## VMnNi6 (Pmm2): shear strain between [010] and [100] required for a target mean nearest-neighbour distance

Search over the shear strain between [010] and [100] for VMnNi6 (Pmm2), target mean nearest-neighbour distance 2.436 Å, tolerance 0.002 Å. Method PBEsol, program VASP. The calculations can be done at 0, +1.5, +3 and +4.5 % and at no other settings.

The first calculation, at +1.5 %, yields 2.448 Å. Above target. To find the direction, a second run at +4.5 %: 2.422 Å. Straight-line estimate: +2.9 %. Next run at the nearest available setting, +3 %. Result 2.435 Å. The target was 2.436 Å, and this result is within tolerance. Done.